Among 11 crystals that contain zinc, I look for a band gap of 1.270 eV within 0.080 eV. Each candidate is calculated in turn with PBEsol in GPAW with local orbitals. Before these calculations, I relaxed the crystal structures with a different method, r2SCAN. The mean atomic mass is already known for every candidate and is listed below.

```
candidate      structure  mean atomic mass (u)
ZnTe         zinc blende                 96.49
ZnCu2PbTe4          Aem2                113.76
Zn2CdHg3Te6           Cm                134.21
Zn2Hg2Se3S            Pm                100.11
Zn2BeTeSe2          P3m1                 70.89
ZnCd2O3            P-6m2                 56.37
Na2ZnBr4            Pnma                 61.57
MgZnTe2            P-4m2                 86.22
Zn2SnTe2Se         P-3m1                 97.27
Ca2ZnO3            P-6m2                 32.26
MgZn3SeS3             Pm                 49.45
```

Since earlier results for crystals that contain zinc mostly pair a higher mean atomic mass with a smaller band gap, I use the mean atomic mass to pick which candidate to try.

I start with Zn2Hg2Se3S, whose band gap comes out as 0.000 eV.

Since the value is too low, the next candidate should have a lower mean atomic mass. I take Zn2BeTeSe2 (70.89 u), which yields 1.280 eV.

The value agrees with 1.270 eV within the tolerance, so this crystal is the answer to the search.